The question for Sr2ZrSnO6 (P4/mmm) is at which pressure its lattice parameter a reaches 5.80 Å, within 0.01 Å. We answer it with CHGNet 0.3.0+D3(BJ) calculations in the chgnet package. We can run the calculation at 0, 3, 6, 9 and 12 GPa, but not at settings between these values.

At 0 GPa, the starting point, the result is 5.83 Å. Our current value was too high. Physics helps here: pressure usually shortens the lattice parameters. That fixes the side of the next setting, 6 GPa, and the run there gave 5.76 Å. Taking a straight line through the last two runs, we expect the target near 2.6 GPa. The run at 3 GPa, the nearest setting available, gives 5.80 Å. The value is within the tolerance, and we stopped the search at this point, after three runs in total.